At which biaxial strain in the (001) plane does the volume per atom of NaSrIn3P4 (P-43m) come to 28.24 Å³? We accept results within 0.04 Å³. The calculations use r2SCAN in the unnamed code. The runs are limited to 0, +1, +2 and +3 %.

We begin with a run at +1 %. It gives 27.96 Å³. The result was too low, so the setting had to change. From physics, stretching a crystal usually gives it more volume. This points to +3 %, which gave 28.48 Å³.

A linear estimate from the last two runs gives about +2.1 %. The closest setting we have is +2 %. The run there gives 28.22 Å³. So the target of 28.24 Å³ is met within the tolerance. It took three runs.